### Screening crystals of three elements by formation energy

Looking for a formation energy of -1.2416 eV/atom within 0.0500 eV/atom among 10 crystals of three elements, calculating one candidate at a time with PBEsol in SIESTA 5.4.2.

For a start, here is the mean nearest-neighbour distance of each candidate from earlier calculations.

| candidate | structure | mean nearest-neighbour distance (Å) |
|---|---|---|
| Li2AuBi | F-43m | 2.91 |
| MnFeTe2 | P-3m1 | 2.63 |
| HfMoN2 | P-3m1 | 2.21 |
| Zn3CdSe4 | Pm | 2.48 |
| PdAs2O6 | P-31m | 1.92 |
| GaIn3Te4 | I-42m | 2.90 |
| Ti3WO8 | P2/m | 1.94 |
| MgSnAs2 | Ima2 | 2.77 |
| GaAuTe2 | I4/mcm | 2.86 |
| B4SbAs5 | R3m | 2.13 |

The choice is guided by earlier results for crystals of three elements, where a larger mean nearest-neighbour distance mostly came with a higher formation energy. We started with MgSnAs2. Its formation energy comes out at -0.1245 eV/atom. Too high, so we chose HfMoN2, with a smaller mean nearest-neighbour distance of 2.21 Å. It gives -1.2564 eV/atom. That matches -1.2416 eV/atom within the tolerance, so this is our crystal.